Among 10 films that contain arsenic, we look for one whose work function is 4.22 eV, to within 0.03 eV. Each candidate is calculated separately with PBEsol, using CP2K. Earlier calculations provide the mean nearest-neighbour distance of every candidate, which we collect here.

<table>
<tr><th>candidate</th><th>crystal structure</th><th>film</th><th>mean nearest-neighbour distance (Å)</th></tr>
<tr><td>CoNiAs2(001)</td><td>Pnnm</td><td>7.2 Å</td><td>2.321</td></tr>
<tr><td>Ni3As2P(10-10)</td><td>–</td><td>9 Å, P at the surface</td><td>2.349</td></tr>
<tr><td>CaPd2SbAs(100)</td><td>–</td><td>9 Å, Sb at the surface</td><td>2.624</td></tr>
<tr><td>YScAs2(110)</td><td>P4/mmm</td><td>5.6 Å</td><td>2.743</td></tr>
<tr><td>CoAgAs4(010)</td><td>P2_1/c</td><td>6.0 Å</td><td>2.307</td></tr>
<tr><td>Ni3SbAs2(10-10)</td><td>–</td><td>9 Å, Sb at the surface</td><td>2.404</td></tr>
<tr><td>BaFe2As2(101)</td><td>I4/mmm</td><td>3.7 Å</td><td>2.543</td></tr>
<tr><td>MnNiAs2(11-20)</td><td>–</td><td>7 Å, Mn at the surface</td><td>2.428</td></tr>
<tr><td>AlAs(001)</td><td>rock salt</td><td>10.5 Å</td><td>2.575</td></tr>
<tr><td>B7As5N2(110)</td><td>–</td><td>12 Å, N at the surface</td><td>1.871</td></tr>
</table>

For films that contain arsenic, earlier results suggest a simple trend: the mean nearest-neighbour distance and the work function tend to move in opposite directions, so a larger mean nearest-neighbour distance mostly means a smaller work function. We let this trend guide the search.

Our starting candidate is CoAgAs4(010). Its work function turns out to be 4.64 eV.

That lies above the target, so we look for a larger mean nearest-neighbour distance. The choice is AlAs(001), whose mean nearest-neighbour distance is 2.575 Å, and the result is 5.07 eV.

The result for AlAs(001) moved away from the target, against the rule of thumb, so the mean nearest-neighbour distance is not all that counts. We continue the search. Since the value is too high, the next candidate should have a larger mean nearest-neighbour distance. We take YScAs2(110), with 2.743 Å, which gives 4.22 eV.

This is close enough to the target, so we have found the crystal in question.